SnSeS (P3m1): setting the minimum direct gap by number of layers

The question is which number of layers brings the minimum direct gap of SnSeS (P3m1) to 0.91 eV, within 0.02 eV. Calculations with LDA (VWN) in FLEUR MaX-R8.1 answer it. Before these calculations, each structure was relaxed with PBE+D3(BJ). The available settings are 1, 2, 3 and 4 layers. No others can be run.

At 2 layers, the first result is 1.02 eV. Too high. A probe at 4 layers is needed to find the direction. It yields 0.85 eV. Results at 2 layers and 4 layers enclose the target. The search moves to 3 layers, which gives 0.91 eV. The result lies within the tolerance. No further runs are needed.